Calculations with PBEsol, performed in the unnamed code, were used to establish at which strain along [1-100] under uniaxial stress the mean nearest-neighbour distance of ZnS (R3m) came to 2.316 Å within a tolerance of 0.002 Å. No settings other than -4.5, -3, -1.5 and 0 % could be used for the runs.

The initial setting was -4.5 %, for which 2.295 Å was obtained.

The current value was too low, and because stretching a crystal usually moves its atoms apart, the search turned to the side this implied. At -3 % the result was 2.302 Å.

Drawing a straight line through the two most recent results gave an estimate of about 0.0 %. At 0 %, the nearest setting available, the value was 2.319 Å.

The results at -3 % and 0 % bracketed the target. A run at -1.5 %, which lay between them, gave 2.310 Å.

Between the neighbouring settings -1.5 % and 0 % the value passed the target of 2.316 Å, yet both results remained outside the tolerance. Setting 0 % gave the closest value, 2.319 Å, and a straight line through the two results reached the target near -0.5 %.